**Which of the crystals that contain potassium has the wanted mean nearest-neighbour distance**

The question is which of 9 crystals that contain potassium has a mean nearest-neighbour distance of 2.6542 Å, within 0.0400 Å. We calculate the mean nearest-neighbour distance one candidate at a time, with r2SCAN in VASP. We already know the mean atomic mass of all candidates, as follows.

| candidate | mean atomic mass (u) |
|---|---|
| KTaO3 (Cmcm) | 53.6 |
| K2CaF4 (I4/mmm) | 27.8 |
| KNaBeF4 (P6_3) | 21.0 |
| K2SnPbCl6 (P4/mmm) | 61.7 |
| K2La2Si3O10 (I4/mmm) | 35.3 |
| KSrNbWO6 (F-43m) | 49.9 |
| KHF2 (I4/mcm) | 19.5 |
| K2IrF6 (P-3m1) | 42.7 |
| KN3 (P4/mmm) | 20.3 |

In earlier results for crystals that contain potassium, the mean atomic mass and the mean nearest-neighbour distance mostly rise together: a higher mean atomic mass tends to come with a larger mean nearest-neighbour distance. This informs which candidate we take.

The first candidate is K2La2Si3O10, and its mean nearest-neighbour distance comes out as 1.9372 Å. Since the value is too low, we pick a candidate with a higher mean atomic mass. That is K2SnPbCl6, at 61.7 u, which yields 2.9998 Å. Treating the last two results as lying on a straight line, we expect the target near a mean atomic mass of 53.1 u. We take KTaO3, whose mean atomic mass of 53.6 u is closest, and get 2.0280 Å. Let us take stock. The results so far, read together with the guiding rule, place the wanted mean atomic mass between 53.6 u and 61.7 u, with 2.6542 Å as the aim. No candidate we have not yet tried falls inside that window, so the search stops here. The nearest we came was 2.9998 Å, for K2SnPbCl6.